Among 9 films with (100) faces, one is sought whose work function lies within 0.040 eV of 4.503 eV. The work function is obtained candidate by candidate from PBE calculations in GPAW 26.7.0. Earlier calculations give the mean nearest-neighbour distance of every candidate, as set out in the following table.

```
candidate      crystal structure                     film  mean nearest-neighbour distance (Å)
Al3Ga(100)                     –  13 Å, Ga at the surface                               2.8245
W4BO(100)                  I-4m2                    8.7 Å                               2.1214
TiMo(100)                   Cmmm                    7.9 Å                               2.6035
Pd2PbAs2(100)             P4/nmm                    4.4 Å                               2.5797
Al2CoNi(100)                P2_1                    9.2 Å                               2.3982
VO2(100)                  rutile                    9.2 Å                               1.8462
NbW2Mo2(100)                   –  13 Å, Nb at the surface                               2.6989
TaAl3(100)                I4/mmm                    7.7 Å                               2.7152
Fe2As(100)                P4/nmm                    3.7 Å                               2.4052
```

Among films with (100) faces, a larger mean nearest-neighbour distance has mostly gone with a smaller work function in earlier results, and the choice is guided by this.

The first calculation, for TiMo(100), yields 3.634 eV.

The result falls short of the target. The next candidate is therefore W4BO(100), whose mean nearest-neighbour distance is smaller at 2.1214 Å, and it yields 4.516 eV.

The result falls within the tolerance of the target, so this is the crystal being sought.